For VSnSe2S2 (P3m1), the question was which biaxial strain in the (0001) plane would bring the in-plane stress to −2.09 GPa, within 0.20 GPa. Runs with LDA in SIESTA 5.4.2 were made to settle it. Only -1.6, -0.8, +0.8 and +1.6 % were open to calculation, so the answer had to be chosen from among these values.

The search started with a run at +1.6 %, which gave 1.91 GPa.
Given a value that was too high, and given that more stretching needs more tensile stress, the search moved to −0.8 %. The calculation returned −1.00 GPa.
From the last two runs, a linear estimate put the target at about −1.70 %. The nearest setting we could use was −1.6 %. It gave −2.17 GPa.
This fell within the tolerance, so the search was complete after three runs.